## Matching a set maximum zone-centre phonon frequency without LO shift within crystals of space group Pm-3m

Which of the 12 crystals of space group Pm-3m reaches a maximum zone-centre phonon frequency without LO shift of 396 cm⁻¹, within 20 cm⁻¹, follows from calculations with PBE in Quantum ESPRESSO 7.5, run for one candidate at a time. Each candidate already has a calculated volume per atom from earlier work, listed here:

```
candidate,volume per atom (Å³)
La4SbAs3,31.1
MgNi3Si,15.1
Ba3CaF8,18.8
Mg3SnO4,12.0
Ca3PI3,34.0
Mg4N,17.2
GaCd3N,20.0
Mg3CdF8,11.3
Ca3SnSe,32.6
La3YN,28.7
Ti3AlC,14.6
HfTa3C4,11.5
```

The search relies on a trend from earlier results for crystals of space group Pm-3m: where the volume per atom is larger, the maximum zone-centre phonon frequency without LO shift is mostly lower.

La3YN comes first and gives 209 cm⁻¹. Too low. A candidate with a smaller volume per atom follows, namely Ba3CaF8 at 18.8 Å³, and yields 330 cm⁻¹. A straight line through the last two results reaches the target at a volume per atom near 13.4 Å³. Nearest among those left is Ti3AlC (14.6 Å³), with a result of 682 cm⁻¹. A straight line through the last two results puts the target at a volume per atom of about 18.0 Å³. Among the remaining candidates, Mg4N comes nearest (17.2 Å³) and gives 390 cm⁻¹. The crystal therefore fits the target, which ends the search.